The question here is which biaxial strain in the (0001) plane gives Si5SnC6 (P3m1) a band gap of 0.49 eV, within 0.02 eV. It is answered by a series of PBE+D3 calculations in CP2K. Calculations are available only at the settings -2.4, -1.6, -0.8 and 0 %.

The first run, at 0 %, gives 0.83 eV. First run: extreme setting, value too high. Only the settings on one side remain, so −0.8 % comes next. Result: 0.73 eV.

A straight line fitted to the previous two runs crosses the target at about −2.72 %. The next calculation uses the closest available setting, −2.4 %, and yields 0.49 eV. Since this value is within the tolerance of the target value, no further runs are needed.